Selecting from crystals of space group P-3m1 by effective electron mass

Find which of 9 crystals of space group P-3m1 has an effective electron mass within 0.02 mₑ of 0.31 mₑ. Each candidate is calculated in turn, using optB88-vdW in CP2K.

We begin with the minimum direct gap of each candidate, known from earlier calculations.

| candidate | minimum direct gap (eV) |
|---|---|
| HfSnS4 | 1.7 |
| Hf2CN4 | 2.8 |
| K2PtC2 | 1.0 |
| ZrHf2S6 | 1.5 |
| Rb2PtC2 | 1.1 |
| CdH2O2 | 2.0 |
| PtSnS4 | 1.3 |
| Na2PtC2 | 0.4 |
| K3NaTe2O8 | 2.3 |

In earlier results for crystals of space group P-3m1, the minimum direct gap and effective electron mass mostly rise together, a larger minimum direct gap going with a larger effective electron mass. This shapes the choice.

Starting with PtSnS4, the calculated effective electron mass is 0.42 mₑ. The result is too high, so a crystal with a smaller minimum direct gap comes next: K2PtC2, with a minimum direct gap of 1.0 eV. It gives 0.26 mₑ. A straight line through the last two results puts the target at a minimum direct gap of about 1.1 eV. Of those left, Rb2PtC2 is nearest (1.1 eV) and gives 0.30 mₑ. That matches the target within the tolerance, and the search is complete after three runs.